Which of these 8 crystals of space group Pmmm that contain platinum reaches a maximum atomic spin moment of 0.684 μB, within 0.060 μB? We find out by running LDA in FLEUR MaX-R8.1 on one candidate after another. The structures used here had already been relaxed with PBEsol. Earlier calculations give us the density of states near the Fermi level of every candidate, listed below.

```
candidate    DOS within 0.2 eV of the Fermi level (states/eV per atom)
Co4PdPt3                                                          1.19
Fe2Co3Ni2Pt                                                       0.88
MnNiPdPt                                                          1.10
MnCoNiPt                                                          1.21
CoPdPtRu                                                          1.60
Fe2PdPt                                                           0.69
Ni3Pt                                                             1.68
Fe2NiPt                                                           0.76
```

The choice is guided by earlier results for crystals of space group Pmmm that contain platinum, in which those with a higher density of states near the Fermi level mostly have a smaller maximum atomic spin moment.

Starting with MnCoNiPt, we get 2.634 μB.

Too high, so we move to a higher density of states near the Fermi level and try Ni3Pt (1.68 states/eV per atom), which gives 0.669 μB.

That is within the tolerance, so the search is over.